Calculations with PBE in VASP are used to find out at which strain along [0001] under uniaxial stress the minimum direct gap of AlB2AsP2 (P3m1) equals 1.538 eV, within 0.005 eV. Only the following settings are available for runs: -1.2, 0, +1.2 and +2.4 %.

The first run, at 0 %, gives 1.487 eV.

Too low, but a single point says nothing about the slope. We therefore run at +1.2 %, which gives 1.527 eV.

The change was in the right direction but too small. Going further, to +2.4 %, we find 1.539 eV.

That is within the tolerance, and the search is complete.